The question here is which of 10 crystals that contain aluminium has a band gap of 1.5 eV, within 0.1 eV. The band gap was calculated with PBE+D3 in CP2K 2026.2, for one candidate at a time. The crystal structures used here had been relaxed beforehand with PBEsol.

The mean atomic mass of every candidate is known in advance and is listed below.

```
candidate	structure	mean atomic mass (u)
Al5As4P	R3m	47
Al3GaIn3Sb7	R3m	96
AlCuAg2	P3m1	77
Ga3AlN4	P3m1	37
Al2InN3	P3m1	35
Al3GaIn3As7	R3m	73
LiAlPI	P6_3mc	48
AlGaIn2Se6	P-6m2	80
Al5In2Sb7	I-4m2	87
Al3GaIn3P7	R3m	51
```

Among crystals that contain aluminium, a higher mean atomic mass mostly goes with a smaller band gap, according to earlier results. This guides which candidate to try next.

Starting with Al3GaIn3Sb7, we obtain a band gap of 0.0 eV.

The value lies below the target. A crystal with a lower mean atomic mass is therefore next: Al3GaIn3P7, whose mean atomic mass is 51 u. It gives 1.0 eV.

Since the result is too low, we moved to a lower mean atomic mass and calculated Ga3AlN4 (37 u), obtaining 2.3 eV.

From the last two results, a straight line suggests a mean atomic mass of about 46 u. The nearest candidate still available is Al5As4P, with 47 u, and its result is 1.5 eV.

The value for Al5As4P, 1.5 eV, lies within the tolerance of the target, so the search stops here after four runs.